The question was which of 11 crystals of space group P-4m2 reaches a density of 5.007 g/cm³ within 0.200 g/cm³, and we answered it by calculating one candidate at a time with WC in SIESTA.

The candidates and their known mean atomic mass are as follows.

| candidate | mean atomic mass (u) |
|---|---|
| MgHgTe2 | 120 |
| CuInS2 | 61 |
| Cu3AuAs2 | 90 |
| NiPdPt2Si2 | 102 |
| SiGeSn2C4 | 48 |
| TlCuS2 | 83 |
| MgPbS2 | 74 |
| MgCdO2 | 42 |
| Li2FeCoP2 | 32 |
| ZnCdO2 | 52 |
| Li2CrSe2 | 45 |

For crystals of space group P-4m2, earlier results show a higher density mostly where the mean atomic mass is higher, so this trend guides the search. We started with SiGeSn2C4, which gives 5.882 g/cm³. Since the result is too high, we chose MgCdO2, whose mean atomic mass is lower at 42 u, and obtained 4.952 g/cm³. With this the target of 5.007 g/cm³ is met within the tolerance, and this crystal is the answer.